This memo tracks a search over 15 crystals that contain aluminium. Target density: 5.9 g/cm³, within 0.3 g/cm³. Runs use PET-OMAD-S in UPET, one crystal at a time. The mean atomic mass of each candidate is already known:

| candidate | mean atomic mass (u) |
|---|---|
| Al3Ag (C2/m) | 47 |
| AlHgBiTe4 (I-4) | 135 |
| NbAlO4 (P2/c) | 31 |
| AlB2N3 (P-4m2) | 15 |
| MgAlAu2 (P6_3/mmc) | 111 |
| AlIn2BiP2 (P3m1) | 88 |
| AlInHgSe4 (I-4) | 94 |
| AlIn2Sb2P (Imm2) | 89 |
| AlB5Sb2N4 (Cm) | 32 |
| TiTaAl2 (P4/mmm) | 71 |
| Al4GaP5 (R3m) | 33 |
| Al5AsP4 (Imm2) | 33 |
| AlIn2As2P (I-4m2) | 73 |
| AlB5N6 (R3) | 14 |
| AlAg2Pt2As (P4mm) | 118 |

For crystals that contain aluminium, earlier results show a trend: those with a higher mean atomic mass mostly have a higher density. The search uses this. NbAlO4 is calculated first and gives 5.1 g/cm³. Too low. We choose Al3Ag, with a higher mean atomic mass of 47 u. It gives 4.8 g/cm³. Al3Ag breaks the rule of thumb. Its result is further from the target, so the mean atomic mass alone is not enough. The search continues. Since the value is too low, AlIn2As2P follows, with its higher mean atomic mass of 73 u. The result is 4.8 g/cm³. The value falls short. A crystal with a higher mean atomic mass should help. AlIn2Sb2P, at 89 u, gives 5.0 g/cm³. The result is below target. We move to a higher mean atomic mass and pick AlInHgSe4 (94 u). Result: 5.8 g/cm³. This crystal fits the target 5.9 g/cm³. The search ends here, after five runs.